Tuning the minimum direct gap of BN (zinc blende) by strain along [001] under uniaxial stress

Calculations with HSE06@PBE in GPAW were used to locate the strain along [001] under uniaxial stress at which the minimum direct gap of BN (zinc blende) came to 10.51 eV, within 0.02 eV. Structural relaxation had been performed beforehand with PBEsol. Only the settings 0, +1.2, +2.4 and +3.6 % were available for the calculations.

We started at 0 % and obtained 10.62 eV. An extreme setting was used first, and its result was too high. This left settings on one side only. Of these, +2.4 % was calculated next, with a result of 10.39 eV. A linear estimate from the last two runs placed the target near +1.1 %. The run at +1.2 %, the closest available setting, yielded 10.50 eV. The target of 10.51 eV was thus met within the tolerance, and no further runs were made.